The lattice parameter b of MgGeTe3 (Pm) should come to 4.2971 Å, give or take 0.0070 Å. We vary the share of Mg replaced by Zn and compute the lattice parameter b with PBEsol in VASP 6.6.1. The available settings are 0, 50, 75 and 100 %. No other settings can be run.

A first calculation at 50 % returns 4.2057 Å. Below target. With only one run the direction is unclear, so we test 75 %, which gives 4.1939 Å. Going this way does not help. At 0 %, on the other side, the result is 4.2924 Å. That is close enough to 4.2971 Å. The search stops after three runs.